# Searching crystals of space group P-3m1 for a target Debye temperature

We look for a crystal with a Debye temperature of 454.7 K, allowing 10.0 K, among 12 crystals of space group P-3m1. One candidate at a time is calculated with PET-OMat-S in UPET.

The following table collects the mean nearest-neighbour distance of the candidates from earlier calculations.

| candidate | mean nearest-neighbour distance (Å) |
|---|---|
| Sc2GaN3 | 2.211 |
| Hf4NbCrN6 | 2.204 |
| Al6Cu2Pt | 2.515 |
| Hf2TiCN2 | 2.233 |
| Al6NiCu2 | 2.458 |
| CoAuSn2 | 2.641 |
| HfTa2N3 | 2.224 |
| NiAuSb2 | 2.683 |
| Ca3SeS2 | 2.889 |
| V3MoC2 | 2.043 |
| Cd3SeS2 | 2.780 |
| AlSb2P3 | 2.694 |

Within crystals of space group P-3m1, the Debye temperature has mostly been lower where the mean nearest-neighbour distance is larger, according to earlier results. This rule, limited to crystals of space group P-3m1, steers the choice of candidates.

1. The first calculation, for AlSb2P3, gives a Debye temperature of 357.0 K.
2. The value is too low. A smaller mean nearest-neighbour distance should help, so Al6NiCu2 (2.458 Å) is next. Its result is 414.7 K.
3. The last two points, on a straight line, reach the target at a mean nearest-neighbour distance near 2.294 Å. The nearest candidate still untried is Hf2TiCN2 (2.233 Å), which gives 569.6 K.

The search stops here without a result. Applied to the results so far, the rule used in this search narrows the mean nearest-neighbour distance of the wanted crystal to the interval from 2.233 Å to 2.458 Å. No untried candidate lies in that interval. The closest computed value is 414.7 K, which is that of Al6NiCu2.